Adjusting strain along [11-20] under uniaxial stress to reach a target density in FeBr2 (CdI2 type)

For FeBr2 (CdI2 type), the strain along [11-20] under uniaxial stress is sought at which the density equals 4.933 g/cm³ to within 0.005 g/cm³. The density is calculated with rev-vdW-DF2 using VASP. No settings other than -2, -1, 0, +1 and +2 % could be computed in this series.

Starting at -1 %, the calculation yielded 4.955 g/cm³. The present result is too high, and because stretching a crystal usually lowers its density, the appropriate side of the range is clear. The next run, at +1 %, returned 4.906 g/cm³.

A straight line through the last two runs reaches the target at about -0.1 %. The nearest available setting, 0 %, gave 4.930 g/cm³. The result agrees with the target of 4.933 g/cm³ within the tolerance, so no further runs are needed. The search took three runs.

All runs mentioned so far are summarised below, in the order they were made.

```
strain (%)  density (g/cm³)
-1                    4.955
1                     4.906
0                     4.930
```